Screening of crystals that contain oxygen for a set density

The aim is to find, among 11 crystals that contain oxygen, one with a density of 5.876 g/cm³, within 0.080 g/cm³. Candidates are calculated one at a time with PBE in CP2K.

For every candidate, the mean atomic mass is known in advance:

| candidate | mean atomic mass (u) |
|---|---|
| Sr3TiSnO7 (I4mm) | 45.1 |
| W2MoS8O (Cmmm) | 61.3 |
| Si3SO8 (C2) | 20.4 |
| Sr3Zr2PbO9 (P4/mmm) | 53.1 |
| BaSrZr2O6 (Cmmm) | 50.3 |
| Sr2TiSnO6 (P4/mmm) | 43.8 |
| Sc3GaO6 (R3) | 30.1 |
| MgSnO3 (cubic perovskite) | 38.2 |
| ZrTiGe2O6 (R3m) | 38.0 |
| Cs2ScTa2O8 (P4/mmm) | 61.6 |
| SiGeSnPbO8 (P2) | 46.2 |

For crystals that contain oxygen, earlier results indicate that the density is mostly higher where the mean atomic mass is higher, which informs the choice of candidate.

The first candidate is Sr3TiSnO7, with a density of 5.277 g/cm³.

Since the result is too low, BaSrZr2O6 is chosen for its higher mean atomic mass (50.3 u). It gives 5.588 g/cm³.

Drawing a straight line through the last two results points to a mean atomic mass of about 55.1 u. Sr3Zr2PbO9, with 53.1 u, is nearest among those left and gives 5.843 g/cm³.

Here the result falls within the tolerance, identifying this crystal as the one looked for.